This search varies the pressure for NaInO2 (R-3m). The target is a lattice parameter a of 3.283 Å, give or take 0.008 Å. The calculations use PBE in SIESTA. We can run at 0, 5, 10 and 20 GPa. No other settings are possible.

The search begins with a run at 10 GPa, which gives 3.227 Å. The current value is too low. The next setting follows from physics, because pressure usually shortens the lattice parameters. We choose 5 GPa. It yields 3.259 Å. The last two runs, joined by a straight line, hit the target near 1.2 GPa. The closest available setting is 0 GPa, which gives 3.301 Å. Between 0 GPa and 5 GPa the result passes the target of 3.283 Å. Still, neither setting comes within the tolerance. We report 0 GPa, with 3.301 Å, as the closest. The target would be reached at about 2.1 GPa on a straight line between them.

Here are the runs described above, listed in the order made.

```
pressure (GPa)	a (Å)
10	3.227
5	3.259
0	3.301
```